# The formation energy as a criterion for choosing among crystals of space group C2/m

The task is to find a crystal with a formation energy of −0.6725 eV/atom, within 0.0600 eV/atom, among 13 crystals of space group C2/m. Each candidate is calculated separately with PBEsol in VASP 6.6.1. Earlier calculations give the mean nearest-neighbour distance of every candidate. These values are collected in the following table.

| candidate | mean nearest-neighbour distance (Å) |
|---|---|
| Na2CoNiO4 | 2.01 |
| Sr2TaInO6 | 2.10 |
| BaEuNi4P4 | 2.40 |
| Co6Ir | 2.44 |
| BaLaPd4As4 | 2.67 |
| Ba4Mg2P3Cl3 | 2.76 |
| La4LuSc3Si4 | 2.97 |
| Li3GaIn2O6 | 2.08 |
| Mg2Bi2O7 | 2.02 |
| Li2CoNiO4 | 1.94 |
| Cs2TeSe4 | 2.80 |
| TaW2Si6 | 2.62 |
| TaNbAl6 | 2.70 |

Among crystals of space group C2/m, a larger mean nearest-neighbour distance has mostly gone with a higher formation energy in earlier results. The search uses this to choose among the candidates.

For BaLaPd4As4, the first candidate, the calculation yields −0.8634 eV/atom. This is too low, so a crystal with a larger mean nearest-neighbour distance comes next. It is Ba4Mg2P3Cl3, with a mean nearest-neighbour distance of 2.76 Å, and it gives −1.3623 eV/atom. The result for Ba4Mg2P3Cl3 moved away from the target, against the rule of thumb. The mean nearest-neighbour distance is evidently not all that counts. The search continues. Since the value is too low, the next candidate should have a larger mean nearest-neighbour distance. For La4LuSc3Si4 (2.97 Å), the result is −0.6208 eV/atom. This lies within the tolerance. This crystal is the one that was sought.